The aim was to find the strain along [100] under uniaxial stress at which the transverse strain of TaNbCo6 (P4/mmm) came to -0.735 %, within 0.070 %. The runs used LDA in SIESTA. Only a fixed set of settings was available for the simulations: -2, -1, +1 and +2 %.

The search began at -1 %, which gave 0.323 %. With the current value too high, the search drew on a basic fact: a crystal that is stretched in one direction usually shrinks across it. Following it, the next run was made at +2 % and gave -0.693 %. This result fell within the tolerance, so no further runs were needed. In all, the search took two runs.